Which of these 10 films that contain barium has a density of states near the Fermi level of 0.620 states/eV per atom, within 0.020 states/eV per atom? We find out by calculating density of states near the Fermi level for one candidate after another with PBEsol in GPAW.

The table below collects the mean nearest-neighbour distance of the candidates, as found in earlier calculations.

```
candidate          crystal structure                     film  mean nearest-neighbour distance (Å)
Ba3Sr2Si5(001)                     –  10 Å, Sr at the surface                               2.8584
BaGa4Sn(11-20)                  P3m1                    9.5 Å                               2.8159
Ba3Sc2Si10(11-20)                  –  10 Å, Sc at the surface                               2.6818
Ba2N(11-20)                     R-3m                    9.9 Å                               2.5307
Ba6SiGe3Sb2(010)                   –   8 Å, Sb at the surface                               2.9959
Ba2SiGe(010)                    Amm2                    7.5 Å                               2.9281
Ba2P(10-11)                     R-3m                    3.9 Å                               3.0245
BaRh2AsP(100)                   I4mm                    7.9 Å                               2.5110
BaCa2Si6(11-20)                    –  12 Å, Ba at the surface                               2.5941
BaSrSi4(100)                   I-4m2                    9.0 Å                               2.6172
```

Earlier results for films that contain barium show that those with a larger mean nearest-neighbour distance mostly have a higher density of states near the Fermi level. We can use that to guide the choice. The first candidate is BaCa2Si6(11-20), which gives 0.256 states/eV per atom. Since the result is below the target, we pick Ba2SiGe(010) with its larger mean nearest-neighbour distance of 2.9281 Å. That gives 0.876 states/eV per atom. The linear estimate from the last two results says mean nearest-neighbour distance should be about 2.7902 Å. We take BaGa4Sn(11-20), with 2.8159 Å, the closest left, and get 0.427 states/eV per atom. Fitting a straight line through the last two results, we'd want a mean nearest-neighbour distance of roughly 2.8641 Å. Ba3Sr2Si5(001) comes closest among the rest at 2.8584 Å. It gives 0.643 states/eV per atom. So here's where we ended up after four runs. Going by the results and the rule we searched with, the crystal we want should have a mean nearest-neighbour distance between 2.8159 Å and 2.8584 Å. None of the candidates we haven't tried falls in that window, though. The closest we got was Ba3Sr2Si5(001), at 0.643 states/eV per atom.